**Share of Sc replaced by Ga needed to reach a target lattice parameter a in ScN (rock salt)**

At which share of Sc replaced by Ga does the lattice parameter a of ScN (rock salt) reach 4.4837 Å, within 0.0100 Å? This is answered here by calculations with SevenNet-l3i5 in SevenNet 0.13.0. For this question, results exist at 0, 25, 50, 75 and 100 % only.

We begin at 75 %, where the calculation gives 4.3622 Å. That lies too low. To learn which way the value moves, a second run is made at 100 %. It gives 4.2746 Å.

From the last two runs, a linear estimate places the target at roughly 40 %. The next run is at 50 %, the closest available setting, and yields 4.4272 Å. The last two results, joined by a straight line, reach the target at about 31 %. Taking the nearest available setting, 25 %, gives 4.4779 Å. The value is within the tolerance, which completes the search after four runs.